Target: a density of 8.609 g/cm³ for NbVNi6 (C2/m), within 0.005 g/cm³. The setting varied is strain along [001] under uniaxial stress, and the density is calculated with MACE-MPA-0 using MACE 0.3.16. Runs are available only at -2, -1, 0, +1 and +2 %.

At 0 %, the starting point, the result is 8.586 g/cm³. At this stage the value is too low. Given that stretching a crystal usually lowers its density, −2 % is the setting to try. It returns 8.633 g/cm³. The next setting comes from a straight line through the last two runs, which hits the target at roughly −1.0 %. Nearest available is −1 %, with 8.610 g/cm³. Since this is within tolerance, the search ends after three runs.